Adjusting biaxial strain in the (10-10) plane to reach a target density of states near the Fermi level for Cr2AlC (P6_3/mmc)

I want the biaxial strain in the (10-10) plane that brings the density of states near the Fermi level of Cr2AlC (P6_3/mmc) to 0.820 states/eV per atom, within 0.006 states/eV per atom, and I find it through PBEsol calculations in Quantum ESPRESSO 7.5. The available settings are 0, +1, +2 and +3 %. I cannot run the calculation at any other value.

The first run, at 0 %, gives 0.806 states/eV per atom. Because the first run, at the end of the range, gave a value that was too low, I could only move in one direction. I chose +1 % and obtained 0.835 states/eV per atom. This search found no setting within the tolerance. The target, 0.820 states/eV per atom, lies between the results of the neighbours 0 % and +1 %. I keep 0 % as the closest, with 0.806 states/eV per atom, and a linear estimate between the two gives about +0.5 %.